Searching crystals of space group P4/mmm for a given phonon-limited resistivity at 300 K

Our target is a phonon-limited resistivity at 300 K of 13.87 μΩ cm, within 0.80 μΩ cm, among 15 crystals of space group P4/mmm. The phonon-limited resistivity at 300 K is calculated one crystal at a time with r2SCAN in the unnamed code. For reference, these are the Drude plasma energies of the candidates from earlier calculations.

| candidate | Drude plasma energy (eV) |
|---|---|
| AlGaRu2 | 7.4 |
| AlCuRh2 | 4.9 |
| HfTiC2 | 3.6 |
| Al3Rh2Ru | 5.0 |
| CuIr | 7.6 |
| InNiAu2 | 6.0 |
| RhW | 7.2 |
| ZrHfCN | 6.4 |
| In4NiCu | 7.5 |
| ZrTiC2 | 3.3 |
| TaMo5 | 7.3 |
| MgNbPt2 | 5.5 |
| Ti3Ru2W | 5.6 |
| In4AgAu | 7.5 |
| Ti2InW | 3.7 |

Earlier results give a guide for crystals of space group P4/mmm: when the Drude plasma energy is higher, the phonon-limited resistivity at 300 K is mostly lower. We begin with Ti2InW, which gives 33.26 μΩ cm. The value is too high. Going to a higher Drude plasma energy, the next candidate is AlGaRu2 at 7.4 eV, giving 8.68 μΩ cm. A linear estimate from the last two results points to a Drude plasma energy of roughly 6.6 eV. The closest remaining candidate is ZrHfCN, at 6.4 eV, which gives 13.65 μΩ cm. This crystal meets the target, and we stop after three runs.